This search asks which of 14 crystals that contain oxygen has a band gap of 2.961 eV, within 0.200 eV. We calculate the band gap with MS2 in GPAW, one candidate at a time. All structures use geometries that r2SCAN relaxed beforehand. The table below lists the mean atomic mass of each candidate, which is already known.

```
candidate           mean atomic mass (u)
Mn2SeSO8 (Amm2)                     29.1
ScGa2InO6 (R3)                      39.5
ZnRh2O4 (spinel)                    47.9
BaCu2O2 (I4/mmm)                    59.3
LuYSi2O7 (C2)                       39.3
Sc3GaO6 (R3)                        30.1
ZnCuSn2O6 (R3)                      46.2
TaPb2BiO6 (Pmm2)                    90.0
Ge2SnS4O2 (P1)                      47.1
SiGeO4 (P2_1)                       27.5
NaHfNbPbO6 (F-43m)                  59.8
SiGeO4 (P321)                       27.5
SiCO4 (P321)                        17.3
Mg2SiGeO6 (Cc)                      24.5
```

Among crystals that contain oxygen, a higher mean atomic mass mostly goes with a smaller band gap, according to earlier results. The search uses this to pick candidates.

1. We start with SiGeO4 (P321), whose band gap comes out as 4.315 eV.
2. To bring the value down, the next candidate is ScGa2InO6, with a higher mean atomic mass of 39.5 u. It gives 3.001 eV.

This crystal meets the target, and the search ends.